At which strain along [010] under uniaxial stress does the volume per atom of Hf3Nb4 (Fmm2) reach 19.695 Å³, within 0.004 Å³? To answer this, we ran PBE calculations in VASP. We only have calculations at -1.5, -1, -0.5 and 0 %, so those are the settings to choose from.

We start at 0 %, which gives 19.775 Å³. The value so far is too high. Since stretching a crystal usually gives it more volume, the next setting to try is −1 %, which gives 19.716 Å³. Going by a straight line through the last two runs, the target should be at about −1.36 %. Running at the nearest setting, −1.5 %, gives 19.692 Å³. That result is within the tolerance, which ends the search.